A crystal with a minimum direct gap of 0.543 eV (tolerance 0.050 eV) is sought among 11 crystals of space group P3m1. Each candidate is calculated in turn, using r2SCAN in the unnamed code. Candidates and their mean atomic masses, known in advance:

\begin{tabular}{lr}
\hline
candidate & mean atomic mass (u) \\
\hline
ZrZnN2 & 46.15 \\
AlGaIn2N4 & 47.80 \\
Cd6TeSeS4 & 84.11 \\
AlIn3As4 & 83.89 \\
Zn3CdSe4 & 78.05 \\
AlB2Sb2As & 61.17 \\
MgGeAsN & 46.47 \\
Zn5CdSe2S4 & 60.46 \\
Al2InAs3 & 65.59 \\
CdHgSnSe3 & 111.44 \\
BeCdHgSe3 & 93.15 \\
\hline
\end{tabular}

The selection was guided by earlier results for crystals of space group P3m1, according to which those with a higher mean atomic mass mostly have a smaller minimum direct gap.

For Al2InAs3, taken first, the minimum direct gap is found to be 1.379 eV.

This is too high, so a crystal with a higher mean atomic mass is taken next: Cd6TeSeS4, with 84.11 u. It gives 0.222 eV.

A straight line through the last two results puts the target at a mean atomic mass of about 78.97 u. Of those left, Zn3CdSe4 comes nearest (78.05 u) and gives 1.414 eV.

The target corresponds, by a straight line through the two latest results, to a mean atomic mass of about 82.48 u. AlIn3As4 is closest at 83.89 u. It gives 0.549 eV.

This result meets the target of 0.543 eV, so the crystal sought has been found, after four runs.